**Finding the pressure at which Zr2SN2 (P6_3/mmc) reaches a target lattice parameter c**

Which pressure gives Zr2SN2 (P6_3/mmc) a lattice parameter c of 12.64 Å, within 0.01 Å? Runs with PBEsol in SIESTA are carried out until this is settled. The setup permits calculations at 0, 1.5, 3 and 4.5 GPa, and no other values can be chosen.

Starting at 0 GPa, the value comes out as 12.73 Å. Because the current value is too high and pressure usually shortens the lattice parameters, the setting is moved accordingly. The run at 1.5 GPa gives 12.68 Å. A linear estimate from the last two runs places the target near 2.7 GPa. We therefore run at 3 GPa, the closest setting available, and obtain 12.64 Å. Since this is within the tolerance, the search is complete.